The target is a band gap of 0.92 eV for SnS (Cmcm), within 0.03 eV, and the variable to adjust is the biaxial strain in the (010) plane. Each run was a calculation with r2SCAN in VASP. It should be said that runs could only be carried out at -1, 0, +1 and +2 %, and no intermediate settings were considered.

At +1 %, the first calculation gives 0.68 eV.

As the value is too low and the right direction is not yet known, the next run was at 0 %. It gives 0.46 eV.

A straight line through the last two runs reaches the target at about +2.1 %. The nearest available setting is +2 %, which gives 0.91 eV.

Since this is within the tolerance, the search stopped at this point, having taken three runs.